At which share of Te replaced by S does the density of CdHgTeSe (Pmm2) come to 6.461 g/cm³, within 0.010 g/cm³? This is determined here by calculations with PBE, carried out in VASP 6.6.1. Runs can be performed at 0, 25, 50, 75 and 100 %, and at no settings in between.

We start at 75 %, where the calculation yields 6.280 g/cm³. To learn which way the value moves, a second run is made at 25 %, since the result so far is too low. This run gives 6.409 g/cm³. A straight line through the last two runs reaches the target at about 5 %. The nearest available setting is 0 %, which gives 6.462 g/cm³. That value is close enough to the target of 6.461 g/cm³, and no further runs are needed.